The question was at which share of Rh replaced by Cu the shear modulus of Rh (fcc) reached 171 GPa, within 6 GPa. It was answered with PBEsol calculations in VASP 6.6.1. Runs were available for 0, 25, 50 and 100 %, and only for these.

A first run was made at 50 %. It gave 65 GPa. A second run was made at 0 %, because the value was too low and one run did not show the direction. This run gave 174 GPa. With this the target of 171 GPa was met within the tolerance, and the search stopped.